Finding the pressure at which InB7N8 (Amm2) reaches a given density

In this exercise, the pressure is varied until the density of InB7N8 (Amm2) equals 3.488 g/cm³ within 0.010 g/cm³. The values are calculated with rev-vdW-DF2 using VASP. The search is restricted to the settings at which runs can be performed, namely 0, 1, 2 and 4 GPa.

Starting at 0 GPa, we obtain 3.222 g/cm³. As the value found so far is too low and pressure raises the density, the search continues with 2 GPa. The result at this setting is 3.378 g/cm³. A straight line through the last two runs reaches the target at about 3.4 GPa. The nearest available setting is 4 GPa, which gives 3.493 g/cm³. The result therefore meets the target within the tolerance. In total, three runs were needed.